The goal is a crystal with an effective hole mass of 0.65 mₑ, within 0.03 mₑ, from a pool of 9 crystals of space group P3m1. Calculations with PBEsol, run in VASP, check the candidates one by one.

Earlier calculations supply one number per candidate, the minimum direct gap:

```json
[
  {"candidate": "AlGeP", "minimum direct gap (eV)": 1.011},
  {"candidate": "LuCuPI", "minimum direct gap (eV)": 1.555},
  {"candidate": "MgZnPbSe3", "minimum direct gap (eV)": 1.400},
  {"candidate": "YGa7P8", "minimum direct gap (eV)": 1.092},
  {"candidate": "MgZnAsI", "minimum direct gap (eV)": 0.379},
  {"candidate": "ZnCd7Te8", "minimum direct gap (eV)": 0.652},
  {"candidate": "BeHgS2", "minimum direct gap (eV)": 0.759},
  {"candidate": "LaLuY2O6", "minimum direct gap (eV)": 4.221},
  {"candidate": "Na2LiBr2Cl", "minimum direct gap (eV)": 4.281}
]
```

Earlier results for crystals of space group P3m1 show that those with a larger minimum direct gap mostly have a larger effective hole mass. This guides the choice of the next candidate. First up is BeHgS2, which gives 0.35 mₑ. That is too low, so the next candidate should have a larger minimum direct gap: LuCuPI, at 1.555 eV. It gives 0.80 mₑ. The last two results, taken along a straight line, suggest a minimum direct gap of about 1.290 eV. Among the remaining candidates, MgZnPbSe3 with 1.400 eV lies closest. Its result is 0.65 mₑ. The value lies within the tolerance, which makes this crystal the answer to the search.